### Locating the biaxial strain in the (001) plane at which GaAs (zinc blende) reaches a set volume per atom

The question for GaAs (zinc blende) is which biaxial strain in the (001) plane gives a volume per atom of 22.557 Å³ within 0.070 Å³. Runs with r2SCAN in VASP 6.6.1 settle it. Runs are possible only at -1.5, 0, +1.5 and +3 %, so the answer is limited to these settings.

A first run at 0 % yields 22.730 Å³. Setting −1.5 % is tried next and gives 22.358 Å³. The choice follows from the last result being too high, since stretching a crystal usually gives it more volume. Neither −1.5 % nor 0 % meets the tolerance, although the target of 22.557 Å³ lies between their results and the two settings are neighbours. The closest result is 22.730 Å³, from 0 %. Drawing a straight line between both results gives about −0.7 % for the target.